## Which of the crystals that contain aluminium has the required formation energy

This search goes through 13 crystals that contain aluminium one at a time, calculating the formation energy with MACE-MPA-0+D3(BJ) in MACE, until one reaches −1.59 eV/atom within 0.10 eV/atom.

From earlier calculations, the candidates have the following volumes per atom:

| candidate | volume per atom (Å³) |
|---|---|
| Al2GaN3 (P3m1) | 10.76 |
| YScAl2N4 (P4mm) | 10.99 |
| ScAl2Ga3N6 (P31m) | 11.46 |
| Al3AsP2 (I-4m2) | 20.93 |
| AlGa3SbAs3 (R3m) | 24.16 |
| AlIn2Sb3 (Cc) | 32.57 |
| GaAlN2 (P3m1) | 10.96 |
| Al5As3P2 (R3m) | 21.66 |
| BaHfAl2O6 (Imm2) | 11.07 |
| ScAlN2 (P4/mmm) | 9.99 |
| AlN (zinc blende) | 10.50 |
| InAlSb2 (F-43m) | 31.64 |
| AlGaO3 (Pm) | 9.75 |

Going by earlier results for crystals that contain aluminium, candidates with a larger volume per atom should mostly have a higher formation energy, so the choice is made on that basis.

The search starts with Al3AsP2, giving −0.53 eV/atom.

That is too high, so next is a crystal with a smaller volume per atom: ScAl2Ga3N6, at 11.46 Å³. It gives −1.11 eV/atom.

Above the target, hence a smaller volume per atom: AlGaO3, with 9.75 Å³, gives −2.57 eV/atom.

From the last two runs, a linear estimate points to a volume per atom of about 10.90 Å³. GaAlN2, with 10.96 Å³, is closest among the rest and yields −1.09 eV/atom.

The result is above the target, so we moved to ScAlN2, whose volume per atom is smaller at 9.99 Å³. It gives −1.58 eV/atom.

This is the crystal sought, so the search ends here.